The question is at what biaxial strain in the (001) plane the density of ZnCr2O4 (spinel) equals 5.228 g/cm³, give or take 0.009 g/cm³. Each run is a rigid-ion Morse calculation in LAMMPS 22 Jul 2025. Calculations can be done at -2.4, -1.2, 0, +1.2 and +2.4 % and at no other setting.

The search begins at 0 %, with a result of 5.303 g/cm³. So far the result is too high. We know that stretching a crystal usually lowers its density. That points to +1.2 %, which gives 5.251 g/cm³.

The last step helped but fell short, so we go on to +2.4 %, which gives 5.206 g/cm³. No available setting hits 5.228 g/cm³. It lies between the results of the neighbouring settings +1.2 % and +2.4 %, and both miss the tolerance. Closest is +2.4 % at 5.206 g/cm³. By linear interpolation, the target would be reached at about +1.8 %.

Here are the runs from this text, listed in order.

| strain (%) | density (g/cm³) |
|---|---|
| 0 | 5.303 |
| 1.2 | 5.251 |
| 2.4 | 5.206 |